This search covers 11 crystals of three elements. The target minimum direct gap is 1.809 eV, with a tolerance of 0.100 eV. One candidate at a time is calculated with PBE+D2, using Quantum ESPRESSO. Before these calculations, the structures were relaxed with another method. That method was r2SCAN. For every candidate, the mean atomic mass is known beforehand. The following table gives it.

| candidate | structure | mean atomic mass (u) |
|---|---|---|
| SiGe5N8 | Pm | 35.95 |
| In2Si2O7 | C2/m | 36.16 |
| YAlO3 | R32 | 32.78 |
| LiSnN | P6_3mc | 46.55 |
| SiGeO4 | P2_1/c | 27.45 |
| Si2GeO6 | C222 | 24.98 |
| TiRuO3 | R3c | 39.39 |
| SiSn3O8 | C2/m | 42.68 |
| Li4HN | I4_1/a | 7.13 |
| NaSnN | P6_3mc | 51.90 |
| Al2InN3 | Cmc2_1 | 35.13 |

Earlier results for crystals of three elements help here. In them, mean atomic mass and minimum direct gap mostly move in opposite directions. The choice of candidate follows from this.

The first crystal tried is Si2GeO6. The result is 4.827 eV. This result is too high. A crystal with a higher mean atomic mass is tried next. That is NaSnN, with a mean atomic mass of 51.90 u. It gives 1.332 eV. A straight line through the last two results puts the target at a mean atomic mass of about 48.23 u. Among the remaining candidates, LiSnN comes nearest, at 46.55 u. It gives 1.790 eV. This crystal meets the target within the tolerance. No further candidates are needed.